The question here is what biaxial strain in the (0001) plane brings the volume per atom of CaMn4O8 (R-3m) to 11.52 Å³, to within 0.01 Å³. Calculations with PBEsol in Quantum ESPRESSO answer it. Calculations were possible at -1, -0.5, 0, +0.5 and +1 %, and at no other settings.

Starting point +0.5 %, result 11.71 Å³. Stretching a crystal usually gives it more volume. Given that the value is too high, 0 % is the sensible next setting, and it gives 11.64 Å³. A linear estimate gives about −0.86 %. The closest available setting is −1 %, with 11.49 Å³. With the target bracketed by −1 % and 0 %, −0.5 % is the next setting to try, and it gives 11.56 Å³. Between −1 % and −0.5 % there is no other setting, and the target of 11.52 Å³ sits between their results. Neither is within the tolerance. The nearer one is −1 %, giving 11.49 Å³. Drawing a straight line between the two gives about −0.79 % for the target.